Among 14 crystals of space group Imma, which one reaches a minimum direct gap of 2.78 eV within 0.10 eV? The minimum direct gap is calculated for a single candidate at a time, using r2SCAN in GPAW.

The table below gives the formation energy for each candidate, as obtained in earlier calculations.

| candidate | formation energy (eV/atom) |
|---|---|
| PdPbS2 | -0.512 |
| ZrSnS4 | -1.112 |
| HfPbO3 | -2.747 |
| HfSnS4 | -1.121 |
| AlBiO3 | -2.205 |
| SrTiO3 | -3.436 |
| BaPdS2 | -1.230 |
| CaTiO3 | -3.414 |
| TiSnS4 | -0.961 |
| SrSnO3 | -2.483 |
| SiGe2 | 0.014 |
| AgBiI4 | -0.599 |
| LiBiI4 | -0.972 |
| BaPbO3 | -1.919 |

Previous results for crystals of space group Imma point to a simple trend, in which those with a higher formation energy mostly have a smaller minimum direct gap. The choice of candidates follows this trend. The first candidate is SiGe2, and its minimum direct gap comes out as 0.62 eV. The result is below the target, so we pick a crystal with a lower formation energy. SrSnO3, at -2.483 eV/atom, gives 2.59 eV. A linear estimate from the last two results places the target near a formation energy of -2.724 eV/atom. The closest remaining candidate is HfPbO3, at -2.747 eV/atom, which gives 2.72 eV. With this result inside the tolerance, the search has found its crystal after three runs.